We look for a volume per atom of 20.8 Å³, within 0.5 Å³, among 12 crystals of three elements. The volume per atom is calculated with PBEsol in GPAW, one candidate at a time.

We do not need to calculate the mean atomic mass. It is known for all candidates:

| candidate | structure | mean atomic mass (u) |
|---|---|---|
| ZrHfS4 | P2_1/m | 66.3 |
| Y2HfNb | Pmm2 | 112.3 |
| ZnGa2Se4 | Ama2 | 74.4 |
| Y2ZrNb | Pmm2 | 90.5 |
| LaCoPb2 | Cmcm | 153.1 |
| CoIrGe2 | P2_1 | 99.1 |
| TiWSi2 | R-3m | 72.0 |
| Ge2SiN4 | I-42d | 32.8 |
| MgZnTe2 | R3m | 86.2 |
| Ge2SiN4 | Imma | 32.8 |
| TiBiO3 | cubic perovskite | 61.0 |
| Cu3AsSe4 | I-42m | 72.7 |

We can lean on earlier results for crystals of three elements. In those, crystals with a higher mean atomic mass mostly had a larger volume per atom. The choice follows this trend. The first candidate is ZnGa2Se4. Its volume per atom comes out as 23.7 Å³. That is too high. So next we pick a crystal with a lower mean atomic mass: TiBiO3, at 61.0 u. It gives 12.1 Å³. The linear estimate from the last two results is a mean atomic mass of about 71.1 u. TiWSi2, at 72.0 u, is the nearest one left. Its result is 15.7 Å³. This is too low, so we go to a crystal with a higher mean atomic mass. That is Cu3AsSe4, with 72.7 u. Its result is 21.1 Å³. That is close enough to 20.8 Å³. This crystal is the one we wanted.